Goal: the strain along [0001] under uniaxial stress where AlGaInN3 (P3m1)'s density comes to 5.63 g/cm³, within 0.01 g/cm³. Calculations are done with PBEsol in VASP. The choice of setting is limited to 0, +1.2, +2.4 and +3.6 %.

The calculation at 0 % comes first. It gives 5.67 g/cm³.

The current value is too high. Physics tells us that stretching a crystal usually lowers its density. This points to +1.2 %, which gives 5.63 g/cm³.

5.63 g/cm³ at +1.2 % meets the target. Done after two runs.